### Target elastic constant C12 within crystals of space group Pm-3m that contain selenium

The target is an elastic constant C12 of 7.9 GPa, within 1.0 GPa. The candidates are 11 crystals of space group Pm-3m that contain selenium. One candidate at a time is calculated with PBE in VASP 6.6.1. Earlier calculations give the mean nearest-neighbour distance of each candidate. The table lists these values.

```
candidate  mean nearest-neighbour distance (Å)
Ba4TeSe3                                 3.386
MgZn3Se4                                 2.704
Sn4Se3S                                  3.007
Na8SeS3                                  2.867
Zn4Se3S                                  2.654
Pb4Se3S                                  3.086
K8SeS3                                   3.255
Mg3ZnSe4                                 2.737
Ba4Se3S                                  3.302
K8Te3Se                                  3.461
K8SeO3                                   2.930
```

This search draws on earlier results for crystals of space group Pm-3m that contain selenium. In those, the elastic constant C12 was mostly lower when the mean nearest-neighbour distance was larger. The next candidate is chosen accordingly.

Candidate one is Ba4TeSe3. The calculated value is 12.5 GPa. This is above the target. The next candidate should have a larger mean nearest-neighbour distance. The choice is K8Te3Se (3.461 Å), which gives 8.4 GPa. This crystal meets the target of 7.9 GPa. The search ends here.